**Finding the biaxial strain in the (0001) plane at which Cd2GeSnO6 (R3) reaches a target effective hole mass**

Calculations with PBE in ABINIT 10.8.3 were used to determine the biaxial strain in the (0001) plane at which Cd2GeSnO6 (R3) attains an effective hole mass of 2.11 mₑ, within 0.01 mₑ. Within this study, runs can be made at -1, -0.5, 0, +0.5 and +1 % and at no other setting.

Our initial setting of -1 % gives 1.91 mₑ.
0 % was tried next, because the first run, made at the end of the range of settings, gave a value that was too low and left candidates on one side only. It gave 2.04 mₑ.
A straight line through the last two runs reaches the target at about +0.54 %. The nearest available setting, +0.5 %, gives 2.11 mₑ.
This lies within the tolerance, and the search for 2.11 mₑ ended after three runs.